Among 10 crystals of space group I-42m, we look for a mean nearest-neighbour distance of 2.5588 Å, give or take 0.0200 Å. The candidates are calculated one after another using PET-OMAD-S in UPET 0.3.1.

Below, each candidate is listed with its mean atomic mass, which we already know.

```
candidate	mean atomic mass (u)
HfCu4S4	62.3
Cu3SbSe4	78.5
Cu3SbTe4	102.8
AlGa3P4	45.0
SiSn7	107.4
Cu3SbS4	55.1
NiSi3P4	33.4
Na4Mg3ZnAs4	44.2
Al4Sb3As	68.5
Li2HgSiSe4	69.8
```

Earlier results for crystals of space group I-42m show that those with a higher mean atomic mass mostly have a larger mean nearest-neighbour distance. We use this to guide the choice.

We start with Cu3SbSe4, whose mean nearest-neighbour distance comes out as 2.4034 Å. The value falls short, so we look for a higher mean atomic mass. Cu3SbTe4 has 102.8 u and gives 2.5770 Å. That meets the target of 2.5588 Å, and this crystal is the one we were after.